Question: which of 13 sheets that contain tungsten has an ionisation energy of 8.9 eV, within 0.2 eV? Ionisation energy was calculated one candidate at a time with rev-vdW-DF2 in VASP.

Each candidate already has a calculated mean nearest-neighbour distance from earlier work. These are the values:

| candidate | form | mean nearest-neighbour distance (Å) |
|---|---|---|
| WCl2O2 | single layer | 1.9972 |
| WMoSe3S | 2 layers | 2.4762 |
| W2Se3S | 2 layers | 2.4781 |
| WMoSe4 | 2 layers | 2.5405 |
| W2SeS3 | single layer | 2.4338 |
| CrWO6 | single layer | 1.7211 |
| WO2F2 | single layer | 1.8216 |
| WSeS | 4 layers | 2.4619 |
| WSe2 | turned 180°, Se over W | 2.5448 |
| W2TeS3 | 2 layers | 2.4644 |
| WMoBr4O4 | single layer | 2.0562 |
| W2MoS6 | single layer | 2.4123 |
| WS2 | single layer | 2.4152 |

Earlier results for sheets that contain tungsten show that those with a larger mean nearest-neighbour distance mostly have a lower ionisation energy. That guides the choice here. First candidate: W2MoS6, with an ionisation energy of 6.0 eV. That is below target. Next is WO2F2, with a smaller mean nearest-neighbour distance of 1.8216 Å. Result: 9.0 eV. This crystal meets the target within the tolerance. Total: two runs.